### Finding the strain along [0001] under uniaxial stress that gives Co3IrSi4 (R3) a target mean nearest-neighbour distance

The question addressed here is what strain along [0001] under uniaxial stress gives Co3IrSi4 (R3) a mean nearest-neighbour distance of 2.3501 Å, to within 0.0006 Å. Each step is a calculation with rVV10, carried out in the unnamed plane-wave code. The available settings are limited to -1, 0, +1 and +2 %.

The first run, at 0 %, gives 2.3532 Å.

The current value is too high, and stretching a crystal usually moves its atoms apart. The search therefore continued with −1 %, which produced 2.3498 Å. As this is close enough to the target of 2.3501 Å, no further runs were needed.